## Search over biaxial strain in the (001) plane for a target in-plane stress in VC (rock salt)

The aim here is to find the biaxial strain in the (001) plane at which VC (rock salt) has an in-plane stress of -18.76 GPa, within 2.00 GPa. The in-plane stress was calculated with LDA in GPAW 26.7.0. Only the settings -2, -1, +1 and +2 % are accessible in these calculations.

A first run at +2 % gives 14.64 GPa. Our value is too high. We know that more stretching needs more tensile stress, so the next setting to try is +1 %, and it yields 7.78 GPa.

The linear estimate based on the last two runs is about -2.9 %. At -2 %, the nearest setting available, the result is -18.67 GPa. This is within the tolerance, so the search is complete.